This section describes how I searched 10 crystals of three elements for a band gap of 4.92 eV (within 0.10 eV), computing the band gap for each candidate in turn with PBE in CP2K 2026.2. I took the geometries from a prior relaxation with r2SCAN.

I used the already known mean atomic masses of the candidates, collected in the following table.

```
candidate         mean atomic mass (u)
In2Ag9Au (Cmmm)                  116.5
TiTaRu2 (P4/mmm)                 107.7
SrZrO3 (Imma)                     45.4
WMo3N4 (Fmm2)                     66.0
CsAuO (Cmcm)                     115.3
ScTaO4 (Pc)                       48.3
Si3GeO8 (Fmm2)                    23.7
AuSn8Sb (C222)                   126.8
CrAsO4 (Cmcm)                     31.8
GaAlP2 (Cm)                       39.7
```

I picked the next candidate using a trend seen in earlier results for crystals of three elements, where those with a higher mean atomic mass mostly have a smaller band gap.

The first candidate is ScTaO4, whose band gap comes out as 3.01 eV. To raise the result, I turned to Si3GeO8, which has a lower mean atomic mass of 23.7 u. Its result is 4.92 eV. The search therefore ends here, with this crystal as the one sought.